The target is a band gap of 0.391 eV for YGe2SbTe5 (P3m1), to within 0.010 eV. The setting varied is pressure, and each run uses rev-vdW-DF2 in Quantum ESPRESSO. The data cover the settings 0, 1, 2 and 4 GPa and no others.

At 0 GPa, the starting point, the result is 0.485 eV. Too high a value at the very first setting, which lies at one end of the range, leaves settings on one side only. Of these, 1 GPa is tried next and gives 0.449 eV. The last two runs, joined by a straight line, point to roughly 2.6 GPa. 2 GPa is the closest setting available and yields 0.388 eV. With that, the result lies within the tolerance, and the search stops after three runs.